I want the pressure at which Cd2SnTeSe2 (P3m1) has a density of 6.993 g/cm³, to within 0.030 g/cm³. The runs are PBEsol calculations in GPAW 26.7.0. My calculations are restricted to 0, 1.5, 3, 4.5 and 6 GPa, so the answer has to come from those runs.

I start at 3 GPa, which gives 7.308 g/cm³.
The last result is too high, and pressure raises the density. I therefore chose 0 GPa as the next setting. Result: 6.994 g/cm³.
That is within the tolerance, so I stop here after two runs.